The aim is to identify, among 9 crystals of space group I-42d, a crystal whose volume per atom is 10.9 Å³ within 0.6 Å³. Calculations with SevenNet-0 in SevenNet are performed on one candidate at a time.

The candidates and their known values of the mean atomic mass are presented in the following table.

| candidate | mean atomic mass (u) |
|---|---|
| MgGeN2 | 31.24 |
| HfSi2N4 | 41.53 |
| CdSiP2 | 50.61 |
| Zn2GeO4 | 38.20 |
| MgGeP2 | 39.72 |
| MgSiN2 | 20.10 |
| CuGeP2 | 49.53 |
| GaInAs2 | 83.60 |
| CdSiAs2 | 72.58 |

For crystals of space group I-42d, the mean atomic mass and the volume per atom have been found to rise together in most cases, which informs the selection of the next candidate.

The initial candidate, CdSiAs2, gives a value of 25.0 Å³. The value lies above the target. The next candidate is therefore MgGeN2, with a lower mean atomic mass of 31.24 u, and its calculation yields 12.1 Å³. A straight line through the last two results places the target at a mean atomic mass of about 27.39 u. Among the remaining candidates, MgSiN2 comes nearest, with 20.10 u, and gives 10.8 Å³. The value lies within the tolerance of the target, and the crystal sought has been identified after three runs.